# Crystals that contain copper: screening by density

Target: a density of 11.9 g/cm³ (within 0.3 g/cm³) among 14 crystals that contain copper. Candidates are calculated one at a time with WC using SIESTA 5.4.2. For every candidate the mean atomic mass is available beforehand:

```
candidate   structure  mean atomic mass (u)
CoCuAgSn        F-43m                 87.26
InCuAgAu       P4/mmm                120.80
CuPd        CsCl type                 84.98
TiCuO2           R-3m                 35.85
MgCd3Cu2O6       P3m1                 48.72
NaCu3O2          R-3m                 40.94
GaCuO2           R-3m                 41.32
LaGa3Cu          I4mm                 82.33
Ni2CuSn3         R-3c                 89.51
NaCuAs       P6_3/mmc                 53.82
AlCuAgPd        F-43m                 76.20
CuPdSn2          Pnnm                101.85
InCuO2           R-3m                 52.59
AlCuC2O6          R-3                 21.05
```

Within crystals that contain copper, earlier data link a higher mean atomic mass with a higher density in most cases. This guides the choice, and the rule is not applied beyond crystals that contain copper.

The first candidate is InCuO2, with a density of 6.3 g/cm³. This is too low, so a crystal with a higher mean atomic mass is next: InCuAgAu, with 120.80 u. It gives 12.0 g/cm³. The value lies within the tolerance, so this crystal is the answer to the search.